Among 11 crystals that contain phosphorus, a crystal with an elastic constant C44 of 33 GPa is sought, with a tolerance of 1 GPa. Each candidate is calculated in turn, using PET-MAD-S 1.6 in UPET 0.3.1.

The mean nearest-neighbour distance of each candidate is known from earlier calculations. The following table lists these values.

| candidate | structure | mean nearest-neighbour distance (Å) |
|---|---|---|
| Na6BiP | P-6m2 | 2.95 |
| MgHg2AsP | P3m1 | 2.70 |
| AlB2AsP2 | P3m1 | 2.04 |
| InBPN | R3m | 1.81 |
| K2Pb2SbP | P3m1 | 3.04 |
| Cs2Mg2SbP | P4mm | 3.07 |
| Al4SbAsP2 | R3m | 2.43 |
| Al7As5P2 | R3m | 2.42 |
| In5As3P2 | R3m | 2.59 |
| In4P3N | R3m | 2.40 |
| Ca6As3P | R-3m | 2.92 |

Earlier results for crystals that contain phosphorus point to a relation between mean nearest-neighbour distance and elastic constant C44. A larger mean nearest-neighbour distance mostly comes with a lower elastic constant C44. The search is guided by this relation.

The first candidate is AlB2AsP2. Its elastic constant C44 comes out as 76 GPa.

The result is above the target. The next candidate, Na6BiP, has a larger mean nearest-neighbour distance of 2.95 Å and gives 7 GPa.

A straight line through the last two results puts the target at a mean nearest-neighbour distance of about 2.61 Å. Of the crystals left, In5As3P2 comes nearest (2.59 Å) and gives 23 GPa.

A straight line through the last two points indicates a mean nearest-neighbour distance of about 2.36 Å, and In4P3N, whose mean nearest-neighbour distance of 2.40 Å is the nearest among the rest, returns 29 GPa.

The four runs did not yield a crystal that meets the target of 33 GPa. On the basis of the results and the search rule, such a crystal would have a mean nearest-neighbour distance between 2.04 Å and 2.40 Å. There is no remaining candidate in that range. The closest value obtained was 29 GPa, for In4P3N.